A crystal with a chosen transverse speed of sound among crystals of two elements

The task is to find, among 8 crystals of two elements, a crystal whose transverse speed of sound is 6.331 km/s within 0.100 km/s. Calculations with HSE06 in the unnamed code treat one candidate after another. The table below gives the known mean atomic mass of every candidate.

| candidate | mean atomic mass (u) |
|---|---|
| TiPd7 (Fm-3m) | 99 |
| GaN (rock salt) | 42 |
| In2Ru (P4/mmm) | 110 |
| NbO2 (I4_1/amd) | 42 |
| InMo3 (P4/mmm) | 101 |
| PbS (rock salt) | 120 |
| AlN (zinc blende) | 20 |
| FeSi2 (P4/mmm) | 37 |

For crystals of two elements, previous calculations show a trend: as the mean atomic mass rises, the transverse speed of sound mostly falls. A higher mean atomic mass therefore suggests a lower transverse speed of sound.

1. For PbS, calculated first, the result is 2.097 km/s.
2. Too low. The next candidate should have a lower mean atomic mass, so we take AlN (20 u). Its result is 6.304 km/s.

That settles the search: this crystal is the one wanted.